Finding the biaxial strain in the (010) plane that gives Sc3In5N8 (Cmm2) a chosen strain normal to the plane

In this example we want to find the biaxial strain in the (010) plane at which the strain normal to the plane of Sc3In5N8 (Cmm2) comes to 2.109 %, within 0.200 %. We answer this with calculations using CHGNet 0.3.0+D3(BJ) in the chgnet package. Only -1.5, -0.75, +0.75 and +1.5 % are available as settings for the runs, and any answer must be chosen from among them.

Our first calculation, at −0.75 %, yields 0.992 %.

With a value that is too low, we can use what physics tells us to pick the next setting. In this case a crystal that is stretched in a plane usually gets thinner across it, which points toward −1.5 %, and that setting gives 2.026 %.

That result is close enough to the target, 2.109 %, and the search ends after two runs.